## Screening of crystals of three elements for a given transverse speed of sound

Task: find which of 11 crystals of three elements has a transverse speed of sound of 2.12 km/s, within 0.10 km/s. The transverse speed of sound is calculated for one candidate at a time with PET-OMAD-S in UPET 0.3.1. For each candidate, the mean nearest-neighbour distance from earlier calculations is as follows.

| candidate | mean nearest-neighbour distance (Å) |
|---|---|
| TaNbW2 (C2/m) | 2.777 |
| ZnCdSe2 (P3m1) | 2.492 |
| RbIO3 (R3m) | 2.113 |
| Si3GeC2 (C222) | 2.004 |
| AlGa3Sb4 (P-4m2) | 2.649 |
| Nb2VB6 (R-3m) | 1.956 |
| TaNbSi (Fmmm) | 2.602 |
| Nb2MoB6 (R-3m) | 1.978 |
| TiNbMo2 (Cmmm) | 2.693 |
| Nb2SiAs (P6_3/mmc) | 2.536 |
| InAg6Si (P4/mmm) | 2.837 |

Among crystals of three elements, a larger mean nearest-neighbour distance has mostly gone with a lower transverse speed of sound in earlier results, and the search uses this to choose the next candidate.

The first candidate is InAg6Si. Its transverse speed of sound comes out as 1.47 km/s.

The result is too low. TiNbMo2, with a smaller mean nearest-neighbour distance (2.693 Å), follows and gives 2.35 km/s.

Fitting a straight line to the last two results gives a mean nearest-neighbour distance near 2.731 Å. TaNbW2, with 2.777 Å, is closest among those left and returns 2.07 km/s.

This is the crystal that was looked for, and the search ends.